Consider NiCuPd4Sn2 (Pmmm). Calculations with PBEsol in CP2K 2026.2 are used to find the shear strain between [010] and [001] at which its mean nearest-neighbour distance equals 2.700 Å, to within 0.001 Å. In this exercise the calculations can be carried out only at the settings 0, +1.5, +3 and +4.5 %, so the answer must be chosen from among these values.

We begin at +1.5 % and obtain 2.706 Å. We are above the target and do not yet know the direction to move in, so we calculate at 0 % as well and get 2.709 Å. A linear estimate from the last two points puts the target at roughly +4.5 %, so the next run is at +4.5 %, the nearest setting we can use. It yields 2.692 Å. From a linear estimate through the last two runs, the target should lie near +2.4 %. The closest setting on offer is +3 %, which gives 2.701 Å. Since this is close enough to the target of 2.700 Å, no further runs are needed.

To close the exercise, the table below summarizes each run in the sequence in which it was made.

<table>
<tr><th>strain (%)</th><th>mean nearest-neighbour distance (Å)</th></tr>
<tr><td>1.5</td><td>2.706</td></tr>
<tr><td>0</td><td>2.709</td></tr>
<tr><td>4.5</td><td>2.692</td></tr>
<tr><td>3</td><td>2.701</td></tr>
</table>